The question is which biaxial strain in the (001) plane gives CuBiTeO (P4/nmm) a mean nearest-neighbour distance of 2.5188 Å, allowing a deviation of 0.0004 Å. I answer it with MACE, at the MACE-MPA-0 level. Only the settings -1, -0.5, 0, +0.5 and +1 % are open to calculation.

I start at 0 % and obtain 2.5168 Å. So far the result is too low. It is known that stretching a crystal usually moves its atoms apart. This points me to +1 %, and that run gives 2.5210 Å. On a straight line through the last two runs the target lies at about +0.48 %, so I go to +0.5 %, the nearest setting on offer. It gives 2.5189 Å. The result falls inside the tolerance, and I stop the search at this point.